Which of 12 crystals that contain barium reaches an effective hole mass of 2.268 mₑ, within 0.080 mₑ? We answer this with GLLB-SC in GPAW, calculating one candidate at a time. All structures use geometries that r2SCAN relaxed beforehand.

Earlier calculations supply these values of the band gap for the candidates:

```
candidate,structure,band gap (eV)
BaCaMg4P4,P2/m,2.587
Ba2NCl,R-3m,2.760
BaSrZnP2,Cmc2_1,1.590
Ba3MgNb2O9,P-3m1,5.233
BaSbH,R3m,1.179
BaSrSn,half-Heusler,1.030
BaSrHgP2,Cmc2_1,1.147
BaO2,I4/mmm,5.508
BaSrGe,half-Heusler,0.800
BaTiSO2,P4/mmm,1.511
Ba2SrSi6N2O12,P3,8.224
Ba3SeS2,P-3m1,4.286
```

Earlier results for crystals that contain barium show that those with a larger band gap mostly have a larger effective hole mass. This guides the choice among the candidates.

1. The search begins with Ba3MgNb2O9, which gives 1.396 mₑ.
2. Since the value is too low, we move to a larger band gap and calculate Ba2SrSi6N2O12 (8.224 eV), which yields 2.229 mₑ.

That matches the target of 2.268 mₑ within the tolerance, and the search ends after two runs.